## Target volume per atom for TiH2 (fluorite): search over share of H replaced by F

The share of H replaced by F is sought at which TiH2 (fluorite) has a volume per atom of 7.6 Å³, to within 0.2 Å³. The volume per atom is calculated with PBEsol using VASP 6.6.1. Calculations are available only at the following settings: 0, 12.5, 62.5, 87.5 and 100 %.

Starting at 0 %, the calculation returns 7.0 Å³.

The first run used the extreme setting at one end of the available range, and its value was already too low. Only settings on one side of it could therefore raise the value, and the next run used 12.5 %, which gave 7.6 Å³.

The deviation from the target is within the tolerance. The search therefore ends.